Runs with PBEsol in VASP are used to find the biaxial strain in the (110) plane at which LaNiBN (P4/nmm) reaches a mean nearest-neighbour distance of 1.903 Å. A deviation of up to 0.001 Å is accepted. Calculations are available only at 0, +0.8, +1.6 and +2.4 %.

The starting point is 0 %. There the value is 1.878 Å. A result that is too low calls for a change of setting. The change is chosen because stretching a crystal usually moves its atoms apart. +1.6 % is taken next. It yields 1.893 Å. The last two runs define a straight line. It meets the target at about +2.67 %. The next run is at +2.4 %, the nearest available setting, and gives 1.903 Å. The target of 1.903 Å is reached within the tolerance. The search ends after three runs.